Target: a density of 7.414 g/cm³, with a tolerance of 0.200 g/cm³. Candidates: 9 crystals of space group R-3m that contain nitrogen. Each is calculated in turn with MACE-MPA-0 in MACE 0.3.16.

Here are the candidates with their known mean atomic masses:

```
candidate  mean atomic mass (u)
YSc2InN4                  43.71
Ti3Nb2N5                  39.94
ZrHfN2                    74.43
Hf2Ti2C3N                 62.84
TaNb3N4                   64.46
NaSbN2                    43.19
Cr3GeN                    48.52
Hf3Si3N8                  52.27
Hf2NO                     96.75
```

Among crystals of space group R-3m that contain nitrogen, a higher mean atomic mass has mostly gone with a higher density in earlier results, and this guides which candidate we try. Candidate one: YSc2InN4. Result: 5.699 g/cm³. That's too low, so next is a crystal with a higher mean atomic mass: Hf3Si3N8, at 52.27 u. It gives 7.925 g/cm³. A linear estimate based on the last two results gives a mean atomic mass of about 50.30 u. The closest remaining candidate, Cr3GeN with 48.52 u, gives 7.378 g/cm³. The value is within the tolerance, so the search ends with this crystal after three runs.